# K6ZnSe4 (P6_3mc): setting the volume per atom by pressure

The question is which pressure brings the volume per atom of K6ZnSe4 (P6_3mc) to 32.1 Å³, within 0.2 Å³. Calculations with PBE in VASP answer it. Runs are possible only at 0, 0.5, 1 and 1.5 GPa.

Starting at 0 GPa yields 33.4 Å³. So far the result is too high. Since pressure lowers the volume per atom, the next setting is 1 GPa. It gave 31.8 Å³. The target is bracketed by 0 GPa and 1 GPa. The setting 0.5 GPa sits between them and gives 32.6 Å³. No available setting hits 32.1 Å³ within the tolerance. The target lies between the results for 0.5 GPa and 1 GPa. The closest is 1 GPa, with 31.8 Å³. Interpolating linearly between 0.5 GPa and 1 GPa gives about 0.81 GPa.